# Picking, from sheets that contain sulfur, a crystal with a chosen effective hole mass

The task is to find, among 11 sheets that contain sulfur, a crystal whose effective hole mass is 1.28 mₑ within 0.10 mₑ. Each candidate is computed in turn with PBE in CP2K 2026.2. Structural relaxation was not part of these runs: it had been done before with PBE+D3(BJ).

Earlier calculations give the following values of band gap for the candidates.

| candidate | form | band gap (eV) |
|---|---|---|
| Ta2BiPS4O4 | 2 layers | 1.92 |
| ZrHf2S6 | single layer | 1.20 |
| HfPt2S6 | 2 layers | 1.00 |
| PtSnSe2S2 | 3 layers | 0.59 |
| W2SeS3 | single layer | 1.86 |
| W2Se3S | 2 layers | 1.33 |
| Mo2TeSeS2 | 2 layers | 0.75 |
| Hf2SnSe3S3 | 2 layers | 0.39 |
| ZrHf3Se4S4 | 2 layers | 0.57 |
| W2MoTeS5 | 2 layers | 0.98 |
| ZrHf3Se7S | single layer | 0.53 |

Here we rely on earlier results for sheets that contain sulfur, in which a larger band gap mostly goes together with a larger effective hole mass.

1. A first calculation on PtSnSe2S2 returns 0.71 mₑ.
2. Too low, then. Next is W2MoTeS5, whose band gap of 0.98 eV is larger, and it yields 1.21 mₑ.

Since this crystal meets the target, the search is complete after two runs.